Which of these 13 single layers has an ionisation energy of 6.29 eV, within 0.06 eV? I calculate the ionisation energy one candidate at a time, with LDA in GPAW 26.7.0. Before computing the values, I relaxed the structures with r2SCAN+D3(BJ).

Each candidate's band gap, taken from earlier calculations, is shown below.

| candidate | band gap (eV) |
|---|---|
| Zr2Se3S | 0.399 |
| Mg4I5Br3 | 3.820 |
| BiSbSe3 | 0.562 |
| Sb4Te5Se | 0.579 |
| HfSn2S6 | 0.842 |
| YSbI6 | 2.689 |
| HfS2 | 1.152 |
| Bi2S3 | 0.956 |
| AlHO2 | 4.903 |
| HfTiSe2S2 | 0.000 |
| CrSiTe3 | 0.563 |
| SiS | 0.166 |
| Bi2TeSe2 | 1.003 |

Earlier results for single layers show that those with a larger band gap mostly have a higher ionisation energy. I use this to choose candidates. The first calculation, for CrSiTe3, gives 5.21 eV. Too low a result was obtained, and the next candidate, YSbI6, was picked for its larger band gap of 2.689 eV. Its result is 6.28 eV. That matches 6.29 eV, so the search ends here.